Take CdS (zinc blende). We change its shear strain between [110] and [001] until the minimum direct gap is 2.06 eV, within 0.01 eV. The calculations are r2SCANh, done in VASP. The geometries were fixed in advance. They had been relaxed with r2SCAN. The catch is that runs exist for 0, +1.5, +3 and +4.5 % and for nothing in between.

First try: 0 %. That gives 2.12 eV.

With the extreme setting yielding an excessive value in the first run, the remaining candidates all lie on a single side. The subsequent calculation at +1.5 % returns 2.08 eV.

The trend is right. We just need more of it, so we run at +3 %. That gives 2.05 eV.

That result falls inside the tolerance. The search ends here, with three runs in total.